# Finding the strain along [100] under uniaxial stress that sets the volume per atom of TiNiSiGe (Pm)

We look for the strain along [100] under uniaxial stress at which TiNiSiGe (Pm) has a volume per atom of 13.984 Å³, within 0.006 Å³. The runs use PBEsol in GPAW 26.7.0. We can only run the calculations at 0, +1, +2 and +3 %.

The first run, at +3 %, gives 14.064 Å³.

The current value is too high, and stretching a crystal usually gives it more volume. We therefore try +2 % and get 14.022 Å³.

A straight line through the last two runs reaches the target near +1.1 %. The closest available setting is +1 %, which gives 13.985 Å³.

This is within the tolerance, so the search ends.